### Selecting among crystals of three elements by mean nearest-neighbour distance

We screened 11 crystals of three elements for a mean nearest-neighbour distance of 2.48 Å, within 0.03 Å, by calculating one candidate at a time with PBEsol in VASP 6.6.1. The following table contains the mean atomic mass of all candidates, which was known in advance.

```
candidate          mean atomic mass (u)
TaNiSi4 (R-3m)                    58.66
SrCu2Ge2 (I4/mmm)                 71.99
AlB3Sb4 (P-43m)                   68.31
AgSi2P3 (Imm2)                    42.83
Hf3C2N (C2/m)                     95.58
Sn7TeSe6 (C2/m)                  102.31
CdPb3Te4 (P4/mmm)                155.55
ZrHfB2 (Pmc2_1)                   72.83
CaPbS2 (R-3m)                     77.85
LaTlHg2 (Heusler)                186.12
ZrTaSi (Pnma)                    100.09
```

Candidates were chosen according to earlier findings for crystals of three elements, in which a higher mean atomic mass mostly accompanied a larger mean nearest-neighbour distance.

For AlB3Sb4, calculated first, the mean nearest-neighbour distance came out as 2.36 Å.

The result fell short of the target, so a candidate with a higher mean atomic mass was calculated next. For CaPbS2, with 77.85 u, the result was 2.86 Å.

A straight line through the last two results placed the target at a mean atomic mass of about 70.60 u. Of the remaining candidates, SrCu2Ge2 came closest, with 71.99 u, and gave 2.61 Å.

The interval from 68.31 u to 71.99 u in mean atomic mass was indicated by the results and the search rule as the location of the wanted crystal. No untried candidate lay within it, so the search was closed. The closest computed value was that of AlB3Sb4, 2.36 Å.